## Search over thickness of a film with (110) faces for a target electron affinity of YSc4N5 (I4/m)

The target was an electron affinity of 3.592 eV, within 0.050 eV, for YSc4N5 (I4/m), to be reached by choosing the thickness of a film with (110) faces. The calculations were done with PBE in CP2K. Relaxed structures were taken from prior PBEsol calculations. The settings open to the runs were limited to 5.1, 10.2, 15.3 and 20.4 Å.

At 20.4 Å, the first result was 3.702 eV. The value from the first run, made at the edge of the available settings, was too high. This left settings on one side only. 15.3 Å came next and gave 3.568 eV. The result matched the target of 3.592 eV within the tolerance, and no further runs were made.